A search was made for the biaxial strain in the (110) plane that brought the mean nearest-neighbour distance of C (Ia-3) to 1.4660 Å, within 0.0010 Å, using calculations with Tersoff in LAMMPS 22 Jul 2025. The calculations were restricted to -2.4, -1.2, 0, +1.2 and +2.4 %, and no other settings were available.

Starting at +2.4 %, the calculation gave a value of 1.4886 Å.

The current value was too high, and because stretching a crystal usually moves its atoms apart, the search turned to the side this implied. At +1.2 % the result was 1.4825 Å.

Drawing a straight line through the two most recent results gave an estimate of about −2.0 %. At −2.4 %, the nearest setting available, the value was 1.4656 Å.

As this was within the tolerance, the search stopped at that point.

The runs were made in the order shown in the table below.

| strain (%) | mean nearest-neighbour distance (Å) |
|---|---|
| 2.4 | 1.4886 |
| 1.2 | 1.4825 |
| −2.4 | 1.4656 |